Searching crystals of space group Pm for a chosen maximum zone-centre phonon frequency without LO shift

We ask which of 13 crystals of space group Pm has a maximum zone-centre phonon frequency without LO shift of 414.4 cm⁻¹, within 30.0 cm⁻¹. The maximum zone-centre phonon frequency without LO shift is calculated with PET-MAD-S 1.6 in UPET 0.3.1, one candidate at a time.

We start from the mean atomic mass of the candidates, which is known and listed here.

| candidate | mean atomic mass (u) |
|---|---|
| ZrSi2Ge3N8 | 34.10 |
| HfSiC2 | 57.65 |
| NbMo3As4 | 85.06 |
| AlIn5As4P2 | 80.23 |
| Hf2TiCN2 | 74.15 |
| TaNb2VO10 | 41.26 |
| CuAg5Sn2 | 105.04 |
| Si3Pb3Sb8 | 120.00 |
| Zr5Hf3Si8 | 76.02 |
| ZrWO5 | 50.72 |
| Ti3NbSi4 | 43.61 |
| Ga3Au2Ir2Sn3 | 134.37 |
| K2GeSnI6 | 103.09 |

Earlier results give a useful pointer here: among crystals of space group Pm, those with a higher mean atomic mass tend, in most cases, to have a lower maximum zone-centre phonon frequency without LO shift.

The search starts with Ga3Au2Ir2Sn3, whose maximum zone-centre phonon frequency without LO shift is found to be 282.2 cm⁻¹. That falls short of the target, which points to a lower mean atomic mass. The next candidate is Si3Pb3Sb8 (120.00 u), and it yields 374.9 cm⁻¹. A straight line through the last two results puts the target at a mean atomic mass of about 113.88 u. Among the remaining candidates, CuAg5Sn2 comes nearest, at 105.04 u, and it gives 162.1 cm⁻¹. The result for CuAg5Sn2 moved away from the target, against the rule of thumb, so the mean atomic mass is evidently not all that matters. The search continues. As the value is too low, the next candidate should have a lower mean atomic mass. For Zr5Hf3Si8, with 76.02 u, the calculation gives 405.3 cm⁻¹. Since this result falls within the tolerance, this is the crystal that was sought, found after four runs.